The surface energy of ZnSiN2 (R3m) as a function of thickness of a film with (11-20) faces

For ZnSiN2 (R3m), the surface energy depends on the thickness of a film with (11-20) faces. We look for the setting that gives 1.278 J/m², within 0.020 J/m², using PBE in GPAW 26.7.0. The available settings are limited to 4.6, 6.2, 7.7 and 9.2 Å. Other settings cannot be computed.

A first calculation at 6.2 Å gives 1.035 J/m². Too low. Since one run gives no direction, the next run is at 4.6 Å, and it yields 1.288 J/m². We are now within the tolerance, and the search is complete.